The aim is to find the strain along [11-20] under uniaxial stress at which the density of NbN (NiAs type) reaches 8.23 g/cm³, within 0.01 g/cm³. Calculations with optB88-vdW in SIESTA are used to answer this. Only the settings -1.5, 0, +1.5 and +3 % were available for the runs.

We start at 0 %, where the calculation yields 8.17 g/cm³. At this point the result is too low. It is known that stretching a crystal usually lowers its density. This points the search toward −1.5 %, where the value is 8.23 g/cm³. That value is close enough to the target of 8.23 g/cm³, and no further runs are needed.